# Screening of crystals of space group C2 that contain oxygen for a specified Debye temperature

To determine which of 10 crystals of space group C2 that contain oxygen has a Debye temperature of 594.5 K (tolerance 20.0 K), successive PBE calculations were performed in the unnamed plane-wave code, one candidate at a time. Values of mean nearest-neighbour distance for each candidate, taken from earlier calculations, are listed below.

<table>
<tr><th>candidate</th><th>mean nearest-neighbour distance (Å)</th></tr>
<tr><td>Nb2ZnCdO7</td><td>1.92</td></tr>
<tr><td>Ge2SnO6</td><td>1.79</td></tr>
<tr><td>Zr2GeO6</td><td>1.85</td></tr>
<tr><td>LuScSi2O7</td><td>1.74</td></tr>
<tr><td>Ti2GeO6</td><td>1.78</td></tr>
<tr><td>Sc2B2S5O</td><td>1.81</td></tr>
<tr><td>ScAlSi2O7</td><td>1.70</td></tr>
<tr><td>LaScSi2O7</td><td>1.75</td></tr>
<tr><td>Hf2GeO6</td><td>1.84</td></tr>
<tr><td>SrAg4PbO4</td><td>2.14</td></tr>
</table>

In previous work on crystals of space group C2 that contain oxygen, crystals with a larger mean nearest-neighbour distance were found for the most part to have a lower Debye temperature. This observation informed the order in which candidates were examined.

1. The first candidate, SrAg4PbO4, gave a Debye temperature of 158.1 K.
2. To raise the value, a candidate with a smaller mean nearest-neighbour distance was selected. Zr2GeO6, with 1.85 Å, gave 222.8 K.
3. Since the value was too low, ScAlSi2O7 was calculated next, its mean nearest-neighbour distance of 1.70 Å being smaller. The result was 711.7 K.
4. Linear estimation from the two most recent results points to a mean nearest-neighbour distance of about 1.74 Å. Among the remaining crystals, LuScSi2O7, with 1.74 Å, is closest and gave 542.7 K.

On the basis of the results obtained so far and the rule that guided the search, the sought crystal should have a mean nearest-neighbour distance between 1.70 Å and 1.74 Å. None of the untried candidates falls within this range. The closest value found was that of LuScSi2O7, at 542.7 K.